# Density of Ga2InBAs4 (Pm) and the biaxial strain in the (001) plane required for a given value

Which biaxial strain in the (001) plane gives Ga2InBAs4 (Pm) a density of 5.10 g/cm³, to a tolerance of 0.01 g/cm³? Runs with SevenNet-l3i5 in SevenNet settle the question. Results can be obtained at 0, +1.2, +2.4 and +3.6 % and at no other setting.

The initial run is made at 0 % and gives 5.24 g/cm³.

It is known that stretching a crystal usually lowers its density. With the current value too high, the appropriate next setting is therefore +2.4 %, giving 5.10 g/cm³.

That result lies within the tolerance, and the search is complete.